This search looks for the biaxial strain in the (001) plane at which Ti2Sn2Te3S5 (Pm) has a mean nearest-neighbour distance of 2.565 Å, within 0.002 Å. Each run uses PBE+D3(BJ) in VASP 6.6.1. Runs are available only at -2.4, -1.2, 0, +1.2 and +2.4 %.

The search starts at 0 %. The result is 2.555 Å. So far the result is too low. Because stretching a crystal usually moves its atoms apart, the search moved to +2.4 %. That run gave 2.571 Å. A linear estimate from the last two runs puts the target near +1.5 %. The closest setting is +1.2 %, which gives 2.564 Å. The search finished after three runs. The last result is within the tolerance.